# Locating a crystal with a set density among crystals of space group I-42m

This report covers a search among 12 crystals of space group I-42m for a density of 4.1 g/cm³ within 0.2 g/cm³. Each candidate is calculated separately with PET-OMat-S in UPET. The mean atomic mass is already known for all candidates and is listed as follows.

| candidate | mean atomic mass (u) |
|---|---|
| NaHf2BiO6 | 68.49 |
| ZrZnCu2Se4 | 74.95 |
| LiInCd2Se4 | 82.81 |
| Al2GaInSb4 | 90.69 |
| GaInAg2Te4 | 113.84 |
| ZnGa2Se4 | 74.39 |
| Li3NbO4 | 22.22 |
| Mg3BeO4 | 18.24 |
| Li2GePbS4 | 52.74 |
| Cu3PTe4 | 91.50 |
| Al4SiSN2 | 24.51 |
| GaAgHg2Te4 | 136.15 |

Among crystals of space group I-42m, a higher mean atomic mass has mostly gone with a higher density in earlier results, and the search uses this to choose the next candidate. First candidate: LiInCd2Se4. Calculated density: 4.8 g/cm³. This is too high, so a crystal with a lower mean atomic mass is next: NaHf2BiO6, with 68.49 u. It gives 8.5 g/cm³. The result for NaHf2BiO6 moved away from the target, against the rule of thumb. Mean atomic mass is therefore not the only factor. The search continues. Since the result is above target, Mg3BeO4 is chosen for its lower mean atomic mass of 18.24 u. It gives 2.8 g/cm³. By a linear estimate the target corresponds to a mean atomic mass of about 29.70 u. The nearest remaining candidate, Al4SiSN2 (24.51 u), gives 2.6 g/cm³. Al4SiSN2 deviates from the expected trend: its value moved away from the target. Mean atomic mass alone does not determine the outcome. Continuing. Since the result is below target, Li2GePbS4 is chosen for its higher mean atomic mass of 52.74 u. It gives 4.1 g/cm³. The value agrees with 4.1 g/cm³ within tolerance, which identifies this crystal as the one being searched for.